Which of 15 crystals that contain lanthanum has an effective electron mass of 0.596 mₑ, within 0.020 mₑ? We calculate the effective electron mass with PBE in VASP 6.6.1, one candidate at a time.

For each candidate, the band gap is already known from earlier calculations. The values are collected in the following table.

```
candidate,band gap (eV)
La2HgSnO6 (R-3),1.51
LaAl2BiO6 (P-3m1),2.25
La2TeS2 (P-3m1),1.87
LaTi2TaO8 (I-4m2),2.52
BaCaLaAsO6 (F-43m),3.50
LaLuAl2O6 (Pmma),4.25
La2LuAlO6 (R3),4.03
KLaO2 (R-3m),3.87
LaNbPb2O6 (Amm2),2.73
LaAlO3 (R-3c),4.04
LaZr2CuO6 (P4/mmm),0.73
LaIn2BO6 (R32),0.60
CaLa4CdSe8 (I-4),1.29
LaYS3 (P3m1),2.15
LaLu2BiO6 (P-3m1),1.30
```

Among crystals that contain lanthanum, a larger band gap usually goes with a larger effective electron mass, according to earlier results. This helps us decide which candidate to try next. We begin with La2LuAlO6, which gives 0.619 mₑ. Too high. The next candidate should have a smaller band gap, so we pick KLaO2, with 3.87 eV, and get 0.877 mₑ. KLaO2 did not behave as the rule of thumb suggested: its result moved away from the target. So the band gap is not the whole story, and we keep searching. We are too high, which points to a crystal with a smaller band gap. With 2.25 eV, LaAl2BiO6 fits, and it gives 0.467 mₑ. A straight line through the last two results puts the target at a band gap of about 2.76 eV. Of the candidates left, LaNbPb2O6 comes nearest (2.73 eV), and it gives 0.590 mₑ. This is the crystal that meets the target, found after four runs.